We searched for the biaxial strain in the (001) plane that brings the band gap of AlHO2 (Pmn2_1) to 7.35 eV within 0.06 eV, using r2SCAN+rVV10 in VASP 6.6.1. Runs are available only at -1.5, 0, +1.5 and +3 %.

The run at 0 % comes first and gives 6.98 eV. Since the value is too low and one run leaves the direction open, we test +3 % and get 6.21 eV. A straight line through the last two runs reaches the target near -1.4 %. The nearest available setting, -1.5 %, gives 7.36 eV. This lies close enough to the target of 7.35 eV, and the search is complete after three runs.